At which pressure does the mean nearest-neighbour distance of SnPb2Se3 (P-3m1) reach 3.0213 Å, within 0.0040 Å? We answer this with PBE calculations in CP2K 2026.2. Calculations can be done at 0, 1, 2, 3 and 4 GPa only, which sets the resolution of the answer.

We start at 0 GPa and obtain 3.0796 Å. The current result is too high, and pressure usually brings the atoms closer together. The search accordingly continues with 2 GPa and obtains 3.0397 Å. A straight line through the last two runs reaches the target at about 2.9 GPa. The nearest available setting is 3 GPa, which gives 3.0220 Å. That meets the target of 3.0213 Å within the tolerance. The search ends after three runs.